Our target is a Fermi velocity of 3.011 ×10⁵ m/s for AlCo (CsCl type), within 0.006 ×10⁵ m/s, and the setting to vary is the strain along [111] under uniaxial stress. Each run is a PBE calculation in SIESTA. Only certain settings are open to the calculations here, namely 0, +1.5, +3 and +4.5 %.

We begin at 0 %, which yields 3.054 ×10⁵ m/s. The search began at an extreme setting, and the result came out too high. That leaves settings on one side only. Trying +3 % next gives 2.969 ×10⁵ m/s. A linear estimate from the last two runs points to roughly +1.5 %, so the next run is at +1.5 %, the nearest available, giving 3.011 ×10⁵ m/s. That lies within the tolerance, and no further runs are needed.